Which of 10 crystals that contain germanium has a Young's modulus of 72 GPa, within 4 GPa? The Young's modulus is calculated with PET-OMAD-S in UPET, one candidate at a time.

The formation energy of each candidate is known from earlier calculations:

| candidate | structure | formation energy (eV/atom) |
|---|---|---|
| Ge2SnPb2C | I-4m2 | 0.703 |
| BaAlGe | P-6m2 | −0.485 |
| SiGe11 | P3m1 | 0.009 |
| GeS | rock salt | −0.280 |
| ZrSi4GeN8 | R3m | −0.890 |
| Si3Ge5Pb2 | Imm2 | 0.162 |
| ScVSiGe | Pm | −0.582 |
| ZrPd12Si3Ge2 | P-6 | −0.688 |
| Ge3Sn3N8 | R3 | 0.089 |
| HfGeSe | P4/nmm | −1.025 |

The search relies on a trend seen in earlier results for crystals that contain germanium. Those with a higher formation energy mostly have a lower Young's modulus.

The search starts with GeS, which gives 94 GPa. Too high. The search moves to a higher formation energy and takes SiGe11 (0.009 eV/atom). Its result is 107 GPa. The result for SiGe11 moved away from the target, against the rule of thumb. So the formation energy is not all that counts. The search goes on. Since the value is too high, Ge3Sn3N8 is chosen next for its higher formation energy, 0.089 eV/atom. It gives 137 GPa. Contrary to the rule of thumb, Ge3Sn3N8 takes the value away from the target. So the formation energy does not settle everything. The search proceeds. Since the value is too high, Si3Ge5Pb2 is chosen next for its higher formation energy, 0.162 eV/atom. It gives 74 GPa. This crystal is the one that was looked for, and the search ends after four runs.